For Co4Ni2Ru (Cm), we look for the biaxial strain in the (010) plane that brings the strain normal to the plane to 0.487 %, allowing a deviation of 0.100 %, and we do so by running PBEsol calculations in VASP. The only settings at which we can run the calculation are -1.6, -0.8, +0.8 and +1.6 %.

We begin at +1.6 %, where the calculation yields -0.998 %. So far the result is too low. Physics tells us that a crystal that is stretched in a plane usually gets thinner across it, and following that hint we move to +0.8 %, where the value comes out at -0.516 %. A straight line through the last two runs reaches the target at about -0.86 %. The nearest available setting is -0.8 %, which gives 0.548 %. That falls within the tolerance, so no further runs are needed, and the search is complete after three runs.